The question was at which strain along [001] under uniaxial stress the uniaxial stress of ScNbO4 (P2/c) reaches −4.16 GPa, to within 0.40 GPa. I've tried to answer it with PBEsol calculations in SIESTA 5.4.2. We can run at -2, -1, +1 and +2 %, but not at anything in between or beyond those.

To begin with I did a run at −1 % and got −2.03 GPa.

Because more stretching needs more tensile stress, a value that is too high tells you which side of the range to search. I therefore went to −2 % and got −4.04 GPa. So −2 % does the job, giving −4.04 GPa against the target of −4.16 GPa, and it took two runs.